So, for ZnFeNiO4 (Imma), we're looking for the biaxial strain in the (100) plane where the in-plane stress comes out at -2.8 GPa, within 0.3 GPa. Each run is a PBE calculation in the unnamed code. Our options for the calculation are -1, -0.5, +0.5 and +1 %. Any answer has to be one of these.

The first run, at +1 %, gives 2.7 GPa. We are too high at this point. The physics helps here: more stretching needs more tensile stress. So we move to +0.5 %, and that gives 1.3 GPa.

A linear estimate from the last two runs points to about -0.96 %. Taking the nearest available setting, -1 %, we get -2.7 GPa. So we are within the tolerance of the target and can stop here.